### Among crystals of space group Pnnm, one with the right density of states near the Fermi level

Which of 9 crystals of space group Pnnm has a density of states near the Fermi level of 0.385 states/eV per atom, within 0.020 states/eV per atom? To find out, the density of states near the Fermi level is calculated with SCAN in VASP 6.6.1, one candidate at a time. All geometries had first been relaxed with PBEsol, a different method from the one used here. The mean atomic mass of every candidate is already known and listed below.

\begin{tabular}{lr}
\hline
candidate & mean atomic mass (u) \\
\hline
RhTe2 & 119 \\
CoPdSn2 & 101 \\
MoSb2 & 113 \\
RhS2 & 56 \\
NiAs2 & 70 \\
MnS2 & 40 \\
CrSb2 & 99 \\
CoSb2 & 101 \\
IrTe2 & 149 \\
\hline
\end{tabular}

A pattern from earlier results for crystals of space group Pnnm helps here: those whose mean atomic mass is higher mostly have a density of states near the Fermi level that is higher.

1. First up is IrTe2, which gives 0.756 states/eV per atom.
2. The result is too high. Aiming lower, we pick a candidate with a lower mean atomic mass, namely CoPdSn2 with 101 u, and obtain 0.498 states/eV per atom.
3. A straight-line estimate from the last two runs calls for a mean atomic mass of around 80 u. Next comes NiAs2, the nearest remaining candidate at 70 u, which gives 0.379 states/eV per atom.

That is close enough to the target to end the search, after three runs, with this crystal.